Goal: find the strain along [001] under uniaxial stress at which AlN (zinc blende) has a birefringence of -0.0018, within 0.0004. We use PBE calculations in VASP. The data set covers -2, -1, 0, +1 and +2 % and no other settings.

At 0 %, the first run gives 0.0000. Too high. A single run gives no direction, so we try +1 %. The result is -0.0019. This matches the target of -0.0018 within the tolerance. The search stops after two runs.